Question: at which strain along [100] under uniaxial stress does the volume per atom of WSnO5 (Pm) reach 13.83 Å³, within 0.02 Å³? Calculations with PBE in CP2K 2026.2 are used to answer it. Only the settings -2.4, -1.2, 0, +1.2 and +2.4 % are accessible to the calculations.

A first calculation at +2.4 % gives 14.00 Å³. With the result too high, the search turns to the side indicated by physics: stretching a crystal usually gives it more volume. Accordingly, 0 % is run next and returns 13.82 Å³. That lies within the tolerance, so no further run is needed. Total: two runs. Between the runs, the interpolated setting for exactly 13.83 Å³ is about +0.13 %.